The biaxial strain in the (0001) plane is sought at which the in-plane stress of Ba2N (R-3m) comes to -0.92 GPa, to within 0.20 GPa. Runs use PBEsol with CP2K. Calculations are available only at -2.4, -1.2, +1.2 and +2.4 %.

The first run, at +2.4 %, gives 1.45 GPa. So far the value is too high. It is known that more stretching needs more tensile stress. Accordingly +1.2 % is tried next and yields 0.75 GPa. A linear estimate through the last two points gives about -1.7 %, so the next run is at -1.2 %. It yields -0.80 GPa. The result lies within the tolerance, and the search stops here.